Using GPAW with PBE+D3(BJ), we search for the biaxial strain in the (0001) plane at which the mean nearest-neighbour distance of MoSeS (P-3m1) equals 2.4252 Å within 0.0010 Å. Calculations are possible at -4.5, -3, -1.5 and 0 %, but not at any setting in between.

At 0 %, the first calculation gives 2.4437 Å. Our value is too high. It is known that stretching a crystal usually moves its atoms apart, so the search continues with -1.5 %. This gives 2.4339 Å. From a straight line through the two most recent points, the target lies near -2.8 %. At -3 %, the nearest available setting, the result is 2.4250 Å. The target of 2.4252 Å is met within the tolerance, and the search ends here.

The runs discussed so far are summarised below, in the order in which they were performed.

| strain (%) | mean nearest-neighbour distance (Å) |
|---|---|
| 0 | 2.4437 |
| -1.5 | 2.4339 |
| -3 | 2.4250 |